The search runs over 15 crystals that contain silver. The target transverse speed of sound is 1.621 km/s, within 0.070 km/s. One candidate at a time gets a PET-OMat-S calculation in UPET. The mean atomic mass is available for all candidates. Here are the values:

| candidate | mean atomic mass (u) |
|---|---|
| Ag2Cl (CdI2 type) | 83.73 |
| La2ZnAg (P4/mmm) | 112.77 |
| Al7Ag (Fm-3m) | 37.09 |
| In3Ag5 (Amm2) | 110.48 |
| Fe3CoAg4Pt4 (Pmm2) | 119.86 |
| Ti2NbCo4Ag (P2/m) | 66.53 |
| ZnFeNiAg (Pmm2) | 71.95 |
| Ni3Ag3Sn2 (Pmm2) | 92.14 |
| Mn2Al4NiAg (Pmmm) | 48.05 |
| Cu2AgPt (R-3m) | 107.51 |
| TiAlAg (P6_3/mmc) | 60.91 |
| CuAg2Sn (Pmn2_1) | 99.50 |
| ZnAg2Au (Pmm2) | 119.52 |
| In4NiAg6Au (Cm) | 113.51 |
| LiAgPtH2 (C2/c) | 62.38 |

Earlier results for crystals that contain silver show a trend. Those with a higher mean atomic mass mostly have a lower transverse speed of sound. We use this to guide the choice.

1. The search begins with Mn2Al4NiAg. Its transverse speed of sound is 3.071 km/s.
2. That is too high. So we want a crystal whose mean atomic mass is higher. We take In4NiAg6Au, with a mean atomic mass of 113.51 u. It gives 1.335 km/s.
3. The last two results define a straight line. That line reaches the target near a mean atomic mass of 102.73 u. So we take CuAg2Sn, at 99.50 u, and get 1.422 km/s.
4. Draw a straight line through the last two results. It puts the target at a mean atomic mass of about 67.45 u. Of the crystals left, Ti2NbCo4Ag comes nearest, at 66.53 u. It gives 2.473 km/s.
5. Fit a line through the two latest results. It suggests a mean atomic mass of roughly 93.26 u. Among the rest, Ni3Ag3Sn2 is closest with 92.14 u. That gives 1.618 km/s.

This meets 1.621 km/s within the tolerance. So the search has found its crystal.